# Finding the strain along [010] under uniaxial stress at which MgCdSeS (Pmm2) reaches a target volume per atom

The goal is a volume per atom of 26.643 Å³ for MgCdSeS (Pmm2), within 0.005 Å³, by adjusting the strain along [010] under uniaxial stress. The runs below were done with CHGNet 0.3.0 in the chgnet package. The set of settings is fixed at -1, -0.5, 0, +0.5 and +1 %, and runs outside that set are not possible.

I started at 0 %, which gives 26.619 Å³. So far the result is too low, and because stretching a crystal usually gives it more volume, the search moves to +0.5 %. That run gives 26.645 Å³. This result is close enough to 26.643 Å³, and the search ends after two runs.